# TaMo (Cmmm): the biaxial strain in the (001) plane that gives the wanted density

For TaMo (Cmmm), the biaxial strain in the (001) plane giving a density of 13.835 g/cm³ (within 0.020 g/cm³) is determined by a series of PBEsol runs in CP2K. Calculations are available for -0.8, 0, +0.8 and +1.6 % only.

The search is started at 0 %, which gives 14.049 g/cm³. So far the value is too high. +0.8 % is tried next, since stretching a crystal usually lowers its density. It gives 13.938 g/cm³. The target is estimated at about +1.54 % by a straight line through the last two points. A run at +1.6 %, the nearest available setting, gives 13.827 g/cm³. This is within the tolerance, and the search is ended.